### Setting the lattice parameter c of LuYZrTa (Pmm2) by varying the pressure

The lattice parameter c of LuYZrTa (Pmm2) depends on the pressure. Runs with r2SCAN in VASP are used to find where it comes to 5.8359 Å, within 0.0100 Å. Runs can only be done at 0, 2, 4 and 8 GPa. Nothing in between is available.

The search begins at 0 GPa, with a result of 5.8928 Å. The value so far is too high. Since pressure usually shortens the lattice parameters, the next run moves to 2 GPa, which gives 5.8358 Å. The target of 5.8359 Å is met within the tolerance, and the search finishes after two runs.